PET-MAD-S 1.6 calculations in UPET 0.3.1, one candidate at a time, seek a volume per atom of 21.2 Å³ (within 0.7 Å³) among 11 crystals of space group P3m1.

Already known for all candidates is the mean atomic mass:

\begin{tabular}{lr}
\hline
candidate & mean atomic mass (u) \\
\hline
ZrSiGe2 & 66.14 \\
Hg2TeS & 140.21 \\
HgPbBi2 & 206.44 \\
AlGaBN3 & 24.92 \\
Zn3CdSe4 & 78.05 \\
MgZn6HgS8 & 54.60 \\
WMoC & 97.27 \\
CrWTeO9 & 42.29 \\
In3SbAsN & 92.52 \\
BeCd3SeS3 & 65.17 \\
Hg4TeSeS2 & 134.13 \\
\hline
\end{tabular}

Among crystals of space group P3m1, those with a higher mean atomic mass have mostly had a larger volume per atom in earlier results, and the choice of candidates follows this.

1. The first candidate is ZrSiGe2, with a volume per atom of 25.3 Å³.
2. To bring the value down, CrWTeO9 with a lower mean atomic mass (42.29 u) is calculated next: 12.9 Å³.
3. The last two results, joined by a straight line, reach the target at a mean atomic mass of about 58.25 u. Of the remaining crystals, MgZn6HgS8 with 54.60 u is closest. It gives 20.7 Å³.

This crystal meets the target 21.2 Å³ within the tolerance and ends the search after three runs.